We want to find the strain along [100] under uniaxial stress at which Sc2HfO5 (Cmc2_1) has a mean nearest-neighbour distance of 2.0240 Å, to within 0.0006 Å. The calculations use PBEsol in VASP. Only the settings -3.6, -2.4, -1.2 and 0 % can actually be computed here.

Our first calculation is at -2.4 %, and it gives 2.0196 Å. The current value is too low. From physics, stretching a crystal usually moves its atoms apart, so the search moves on to -1.2 %. The result is 2.0236 Å. This lands close enough to 2.0240 Å, and we stop.